H4C9N2O (C2/m): the pressure required for a given density

What pressure brings the density of H4C9N2O (C2/m) to 1.755 g/cm³, within 0.010 g/cm³? This was settled by calculations with HSE06+D3(BJ), using the unnamed code. The answer has to be looked for among 0, 1, 2 and 4 GPa, since runs are possible at these settings only.

At 2 GPa, the first run gave 1.833 g/cm³.

It is known that pressure raises the density. With the current value too high, the search was therefore moved to 1 GPa, where 1.759 g/cm³ was found. This lies within the tolerance, and the search was stopped after two runs.